The search covers 10 crystals that contain copper and seeks a formation energy of -1.197 eV/atom, within 0.080 eV/atom. The formation energy of each candidate is calculated separately with SevenNet-0 in SevenNet 0.13.0. The mean atomic mass of each candidate is already known and is listed below.

| candidate | structure | mean atomic mass (u) |
|---|---|---|
| Co3Cu | R-3m | 60 |
| NiCu | P4/mmm | 61 |
| In3Cu5 | P-6m2 | 83 |
| GaCuF4 | R-3m | 35 |
| CsRbCu2O4 | Amm2 | 51 |
| Cu4SiGeTe6 | Cm | 93 |
| Li2Cu3F6 | C2/m | 29 |
| SrCuOF | P4/nmm | 47 |
| GaCu6Sn | P-6m2 | 71 |
| NaSc2CuO4 | C2/m | 30 |

Earlier results for crystals that contain copper show that those with a higher mean atomic mass mostly have a higher formation energy. This guides the choice of candidates.

The calculation for SrCuOF, taken first, yields -2.040 eV/atom. The result lies below the target. The search therefore moves to NiCu, whose mean atomic mass is higher at 61 u, and obtains 0.025 eV/atom. A straight line through the previous two results reaches the target at a mean atomic mass of about 53 u. Calculating CsRbCu2O4, the closest remaining candidate at 51 u, gives -1.032 eV/atom. Taken together with the rule that guided the search, the results so far place the mean atomic mass of the wanted crystal between 47 u and 51 u. None of the untried candidates has a mean atomic mass in that interval, so the search ends here after three runs. The closest result was that of CsRbCu2O4, at -1.032 eV/atom.